From a pool of 10 crystals that contain nitrogen, one candidate at a time is calculated with BLYP in VASP, with the goal of finding a minimum direct gap of 3.10 eV to within 0.10 eV. The crystal structures had previously been relaxed with r2SCAN. Known values of the mean atomic mass for all candidates are summarised as follows.

| candidate | structure | mean atomic mass (u) |
|---|---|---|
| AlGaIn2N4 | R3m | 47.8 |
| SiGe5N8 | Pm | 35.9 |
| Al6AsN5 | P31m | 25.6 |
| Ga3PN2 | R3 | 44.7 |
| Hf3N4 | C2/m | 84.5 |
| Ga6AsN5 | P31m | 46.9 |
| Sc3In2N5 | Immm | 43.5 |
| Sn3N4 | P6_3/m | 58.9 |
| ScAlN2 | Pna2_1 | 25.0 |
| YSc2N3 | Cmcm | 36.8 |

Previous results for crystals that contain nitrogen reveal an inverse correlation: those with a higher mean atomic mass mostly exhibit a smaller minimum direct gap. This informs the order of evaluation.

1. We begin with SiGe5N8, for which the minimum direct gap is 2.65 eV.
2. As this falls short of the target, a crystal with a lower mean atomic mass is chosen next: Al6AsN5, with 25.6 u, which gives 3.07 eV.

This crystal therefore meets the criterion of 3.10 eV, and the search concludes after two runs.